Which biaxial strain in the (001) plane gives Al7Co (Pmmm) a volume per atom of 15.03 Å³ within 0.01 Å³? Calculations with PBEsol in VASP answer this. Runs are restricted to 0, +0.5, +1 and +1.5 %, with no intermediate settings possible.

At 0 %, the first calculation yields 14.76 Å³. The value so far is too low. Since stretching a crystal usually gives it more volume, the next run uses +1 %, which gives 14.94 Å³. A straight line through the last two results puts the target near +1.50 %. We run the nearest available setting, +1.5 %, and get 15.03 Å³. That matches the target of 15.03 Å³ within the tolerance, and the search stops here.